Which biaxial strain in the (11-20) plane puts the mean nearest-neighbour distance of ZrRuSi (P-62m) at 2.583 Å, within 0.001 Å? Calculations with PET-MAD-S 1.6 in UPET settle it. Runs are only available at 0, +1, +2 and +3 %.

I started at 0 % and got 2.576 Å. The value is too low, and since stretching a crystal usually moves its atoms apart, the next run uses +2 %. It gives 2.590 Å. Drawing a straight line through the last two results gives about +1.0 %. At +1 %, the closest setting, the result is 2.583 Å. This is within the tolerance, and the search is done.